Which of the films that contain cobalt has the density of states near the Fermi level we want

I looked for a crystal with a density of states near the Fermi level of 1.09 states/eV per atom, within 0.03 states/eV per atom, among 11 films that contain cobalt, working through them one at a time with PBEsol in VASP.

The table below lists the mean nearest-neighbour distance of each candidate, taken from earlier calculations.

| candidate | crystal structure | film | mean nearest-neighbour distance (Å) |
|---|---|---|---|
| ZnCo2Sn(110) | P4/mmm | 6.4 Å | 2.49 |
| MnCoB4(110) | Pmm2 | 4.7 Å | 1.77 |
| CoNiSiGe(001) | P2_1/m | 5.8 Å | 2.28 |
| Al2GaCo2(11-20) | P3m1 | 8.0 Å | 2.39 |
| CoNiCu2(110) | Pmmm | 8.1 Å | 2.39 |
| Co3CuPd2(100) | – | 8 Å, Cu at the surface | 2.41 |
| CoAg(10-10) | NiAs type | 4.6 Å | 2.43 |
| TaCo2Mo(110) | Pmmm | 6.5 Å | 2.52 |
| AlCo(11-20) | WC type | 4.1 Å | 2.36 |
| HfBeCo2(110) | – | 9 Å, Be at the surface | 2.31 |
| CoPd3Pt2(101) | – | 14 Å, Co at the surface | 2.64 |

For films that contain cobalt, earlier results show the mean nearest-neighbour distance and density of states near the Fermi level mostly rise together: where the mean nearest-neighbour distance is larger, the density of states near the Fermi level is mostly higher as well. That guided the choice.

The first candidate was Al2GaCo2(11-20), with a density of states near the Fermi level of 0.87 states/eV per atom.

Since the result was below the target, I moved to TaCo2Mo(110), with a larger mean nearest-neighbour distance of 2.52 Å, and got 1.29 states/eV per atom.

A linear estimate from the last two results gives a mean nearest-neighbour distance of roughly 2.46 Å, so I took CoAg(10-10), the nearest of those left at 2.43 Å, and got 1.27 states/eV per atom.

That is too high, so next I took a crystal with a smaller mean nearest-neighbour distance: Co3CuPd2(100), whose mean nearest-neighbour distance is 2.41 Å. It gave 1.09 states/eV per atom.

This is therefore the crystal the search was meant to find, reached after four runs.